Search over pressure for a chosen mean nearest-neighbour distance of InCuTe2 (I-42d)

Target for InCuTe2 (I-42d): a mean nearest-neighbour distance of 2.5438 Å, within 0.0040 Å. I vary the pressure and calculate each setting with LDA in GPAW 26.7.0. The settings available to me are 0, 1.5, 3 and 6 GPa, and no others.

I start at 0 GPa, which gives 2.5835 Å. Pressure usually brings the atoms closer together. With the current value too high, that points me to 1.5 GPa, and the run there gives 2.5618 Å.

From a straight line through the last two runs the target should lie at about 2.7 GPa. At 3 GPa, the closest I can use, I get 2.5427 Å. Close enough to 2.5438 Å. I stop the search after three runs.